There are 11 crystals that contain tin to choose from. We want an effective hole mass of 0.29 mₑ, with a tolerance of 0.04 mₑ. The unnamed code computes one candidate at a time with r2SCAN. Each candidate's minimum direct gap was calculated before. The values are listed here.

```
candidate,structure,minimum direct gap (eV)
Be2SiSnP4,I-4,1.5
BeAg2SnS4,I-4,1.4
SiGe2SnO8,C2/m,2.8
CdSn2O3,C2/m,2.0
Zn2GeSnAs4,I-4,0.5
MgAg2SnTe3S,Cc,0.4
ThPtSn,half-Heusler,0.9
Si4SnC5,R3m,3.0
Ti2SnPb3O9,Cm,3.0
TiSnPb2O6,Pmm2,2.7
GeSn4Te5,I4,0.7
```

For crystals that contain tin, minimum direct gaps and effective hole masses mostly rise together in earlier results. So a larger minimum direct gap points to a larger effective hole mass. The choice follows this rule.

First candidate: CdSn2O3, with an effective hole mass of 1.22 mₑ.

The result lies above the target. So we move to a smaller minimum direct gap. MgAg2SnTe3S, with 0.4 eV, gives 0.28 mₑ.

This matches the target of 0.29 mₑ. The crystal sought is found after two runs.